Biaxial strain in the (0001) plane as a control parameter for the in-plane stress of BaNaVF6 (P312)

For BaNaVF6 (P312), the biaxial strain in the (0001) plane is sought at which the in-plane stress comes to 0.630 GPa, with a tolerance of 0.070 GPa. The runs are HSE06 calculations performed in VASP 6.6.1. Runs can be performed at -1, -0.5, +0.5 and +1 % and at no other settings.

The first run, at −0.5 %, gives −0.327 GPa. The current value is too low. It is known that more stretching needs more tensile stress. The search therefore moves to +1 %, which yields 0.669 GPa. The target, 0.630 GPa, is thus reached within the tolerance after two runs. The setting at which the value would be exactly 0.630 GPa is estimated by interpolation as about +0.941 %.